Screening crystals of three elements for a target refractive index

One at a time, candidates from 9 crystals of three elements are calculated with PBEsol in the unnamed code, until one shows a refractive index of 1.618 within 0.040. The table below lists the band gap of every candidate, taken from earlier calculations.

| candidate | band gap (eV) |
|---|---|
| SiPbO3 (cubic perovskite) | 1.57 |
| Si3Sn3N8 (Cc) | 1.42 |
| Li2GeF6 (P321) | 6.34 |
| TiSn3O8 (Immm) | 1.88 |
| ZrHfO4 (P-4m2) | 4.22 |
| LuAlO3 (R-3c) | 5.08 |
| TiSnO3 (P4mm) | 0.93 |
| Si2SnO6 (C2) | 3.34 |
| Li2SiF6 (P321) | 8.31 |

Earlier results for crystals of three elements show that those with a larger band gap mostly have a lower refractive index. This guides the choice of the next candidate.

The search starts with Si3Sn3N8, whose refractive index comes out as 2.336.

To bring the value down, a crystal with a larger band gap is chosen: LuAlO3, at 5.08 eV. It gives 2.066.

That is too high, so a crystal with a larger band gap comes next: Li2SiF6, whose band gap is 8.31 eV. It gives 1.413.

That is too low, so a crystal with a smaller band gap comes next: Li2GeF6, whose band gap is 6.34 eV. It gives 1.458.

The search ended without a match. Judging by the results so far and the rule that guided the search, the wanted crystal should have a band gap between 5.08 eV and 6.34 eV, but none of the untried candidates falls in that range. The closest result was that of Li2GeF6, at 1.458.